### Finding a crystal with a given density among crystals of space group Fm-3m that contain oxygen

In this example we search 12 crystals of space group Fm-3m that contain oxygen for a density of 7.4 g/cm³, allowing 0.1 g/cm³, and we calculate the density of one candidate at a time with MACE-MPA-0 in MACE. We already know the mean atomic mass of all the candidates, and it is given in the following table.

| candidate | mean atomic mass (u) |
|---|---|
| Sr2GaOsO6 | 53.12 |
| TaSnPb2O6 | 81.01 |
| Ba2FeMoO6 | 52.24 |
| Ca2AgIO6 | 41.09 |
| Ca6SnPbO2 | 59.84 |
| BaSn2PbO6 | 67.79 |
| TiSiPb2O6 | 58.63 |
| YScAl2O6 | 28.38 |
| SrEu2IrO6 | 67.98 |
| ZrGe2SnO6 | 45.12 |
| Sr2SiGeO6 | 37.19 |
| Sr2TiGeO6 | 39.17 |

Our choice is guided by earlier results for crystals of space group Fm-3m that contain oxygen, in which a higher mean atomic mass mostly went along with a higher density. Beginning with Ca6SnPbO2, we find a density of 4.3 g/cm³. To raise the result, a candidate with a higher mean atomic mass is selected: SrEu2IrO6 (67.98 u), giving 7.4 g/cm³. This crystal thus meets the target of 7.4 g/cm³ within the tolerance, and the search is complete after two runs.